## Steering CaF2 (fluorite) towards a target density through the share of Ca replaced by Zn

The aim here is to find the share of Ca replaced by Zn at which CaF2 (fluorite) has a density of 5.5 g/cm³, give or take 0.1 g/cm³, using calculations with PBEsol in GPAW 26.7.0. Any answer has to come from a short list, since runs are available at 0, 25, 50, 75 and 100 % and nowhere in between.

Starting at 50 %, we obtain 4.3 g/cm³. So far the value is too low, and with a single run there is no telling which direction helps. At 0 %, the second run gives 3.2 g/cm³.

Since the result moved the wrong way, 100 %, on the opposite side, comes next, with 5.5 g/cm³. That is within the tolerance, so the search stops here.

The table that follows brings together every run mentioned so far, in the order in which it was made.

```
share replaced (%)  density (g/cm³)
50                              4.3
0                               3.2
100                             5.5
```